Target Young's modulus within a set of crystals of space group Cm

Using MACE with MACE-MPA-0+D3(BJ), the Young's modulus is calculated for candidates from 12 crystals of space group Cm, one at a time, until one reaches 34 GPa within 4 GPa. The candidates and their volume per atom, as obtained in earlier calculations, are tabulated below.

| candidate | volume per atom (Å³) |
|---|---|
| Ga4Te3S | 27.377 |
| ScAl2InS6 | 20.415 |
| YSc4In2N7 | 12.064 |
| La4C4SO3 | 18.955 |
| Zn3In3As2PTe3 | 27.983 |
| LaLu5ScAlO12 | 13.034 |
| GaIn2Se2S | 27.543 |
| In3BiTe5Se | 30.162 |
| Bi5SbTe8Se | 32.936 |
| Ga5AsP4 | 20.728 |
| Sn6Se11S | 25.543 |
| Bi2Sb2Te4SeS | 30.247 |

In earlier work on crystals of space group Cm, those with a larger volume per atom were mostly found to have a lower Young's modulus. Candidates are picked with this in mind. A first calculation, for GaIn2Se2S, returns 46 GPa. The result lies above the target. The next choice, Zn3In3As2PTe3, has a larger volume per atom of 27.983 Å³ and gives 58 GPa. The result for Zn3In3As2PTe3 moved away from the target, against the rule of thumb, so the volume per atom is evidently not the only factor. The search continues. With the value above the target, a candidate with a larger volume per atom is needed, and In3BiTe5Se (30.162 Å³) gives 34 GPa. This crystal is therefore the one being looked for.